### Search among crystals of three elements for a target elastic constant C11

Using optB88-vdW in SIESTA, calculate the elastic constant C11 of 12 crystals of three elements one by one until one comes to 412 GPa within 10 GPa. Table of mean nearest-neighbour distances for the candidates, taken from earlier calculations:

```
candidate,structure,mean nearest-neighbour distance (Å)
GaInAs2,P-4m2,2.564
CaTaO3,cubic perovskite,2.171
NaNbSe2,P6_3/mmc,2.729
LiAg3Cl4,P-43m,2.471
YGaN2,R-3m,2.285
Zn4TeSe3,R3m,2.492
In2SeS,R3m,2.646
Rb2Sn2O5,P4/mmm,2.262
HfGeN2,P4/mmm,2.295
Y2InN3,P-3m1,2.413
GaInS2,P-6m2,2.486
HfSeS,P3m1,2.600
```

For crystals of three elements, a larger mean nearest-neighbour distance has mostly gone with a lower elastic constant C11 in earlier results. This guides the choice here.

The first crystal calculated is NaNbSe2, giving 131 GPa.

The value is too low, so the next pick has a smaller mean nearest-neighbour distance. HfGeN2, with 2.295 Å, gives 313 GPa.

That is below the target. Moved to a smaller mean nearest-neighbour distance with CaTaO3, at 2.171 Å. Result: 412 GPa.

This is the crystal sought (target 412 GPa). Search stopped after three runs.